To settle which biaxial strain in the (0001) plane yields a c-axis Drude plasma energy of 5.26 eV for PdTe2 (CdI2 type), within 0.02 eV, a series of PBEsol calculations was run in VASP 6.6.1. Because runs can only be performed at 0, +1, +2 and +3 %, the question comes down to choosing among these settings.

A first calculation at 0 % yields 5.38 eV. The search began at the edge of the range, where the result turned out too high. That narrowed the options to settings on one side only, and the following run, with +1 %, gives 5.31 eV. Fitting a straight line to the last two points puts the target near +1.7 %. At +2 %, the nearest setting available, the result is 5.19 eV. The search closes without a match. The target of 5.26 eV lies between the results for +1 % and +2 %, two adjacent settings, but both miss by more than the tolerance allows. Of the pair, +1 % comes nearest with 5.31 eV. Interpolating linearly between them puts the target at about +1.4 %.